**Crystals of two elements: a search on minimum direct gap**

There are 14 crystals of two elements to choose from. We want one whose minimum direct gap is 5.77 eV, to within 0.30 eV. The minimum direct gap is calculated for each candidate in turn, with VASP at the PBE0 level. Structure relaxation was done separately, with PBE. We list the mean atomic mass of each candidate, which is already known.

\begin{tabular}{lrr}
\hline
candidate & structure & mean atomic mass (u) \\
\hline
GeO2 & P3\_221 & 35 \\
AgP2 & P2\_1/c & 57 \\
CdO & zinc blende & 64 \\
ZnS & wurtzite & 49 \\
GaSb & zinc blende & 96 \\
BeO & P4\_2/mnm & 13 \\
HgS & P3\_221 & 116 \\
CaF2 & fluorite & 26 \\
BaS & rock salt & 85 \\
HgTe & P3\_221 & 164 \\
Y2O3 & P-3m1 & 45 \\
HfO2 & Pnma & 70 \\
HgSe & P3\_221 & 140 \\
TiO2 & P4\_2/nmc & 27 \\
\hline
\end{tabular}

For crystals of two elements, earlier results link mean atomic mass and minimum direct gap. As the mean atomic mass rises, the minimum direct gap usually falls. The choice follows that link. The first candidate is CdO. Its minimum direct gap comes out as 1.64 eV. Too low. We move to a lower mean atomic mass and try BeO (13 u). The result is 9.71 eV. From a linear estimate, the target sits at a mean atomic mass of about 38 u. GeO2 (35 u) is the closest candidate left. We get 5.92 eV. The result is close enough to the target. So this crystal is the one we wanted.